The task is to find, among 11 crystals of four elements, a crystal whose effective hole mass is 1.419 mₑ within 0.050 mₑ. Each candidate is computed in turn with PBE in GPAW. The crystal structures used here had previously been relaxed with PBEsol.

Earlier calculations give the following values of minimum direct gap for the candidates.

| candidate | minimum direct gap (eV) |
|---|---|
| Ba2MgI2Cl4 (I4/mmm) | 3.7 |
| Cs2Pb2I3Cl3 (P-4m2) | 1.5 |
| Cs2Ge2Br3Cl3 (P4mm) | 0.5 |
| MgZnSeS (P3m1) | 2.0 |
| Na2MoSnO6 (R-3) | 2.5 |
| BaSnPCl (R3m) | 1.1 |
| BaSn2PbO6 (Amm2) | 1.8 |
| AlB2PN2 (P3m1) | 1.3 |
| MgZnH3F (Amm2) | 2.2 |
| LiGa2AgS4 (I-42m) | 1.6 |
| AlAgAs2P2 (C2) | 1.3 |

Among crystals of four elements, earlier results show that the effective hole mass is mostly larger where the minimum direct gap is larger. This rule guides the search.

Starting with Cs2Ge2Br3Cl3, the calculation gives an effective hole mass of 0.066 mₑ. As the value falls short of the target, the next candidate should have a larger minimum direct gap. This is BaSn2PbO6, at 1.8 eV, which gives 1.411 mₑ. Here we have found the crystal in question, and no further run is needed.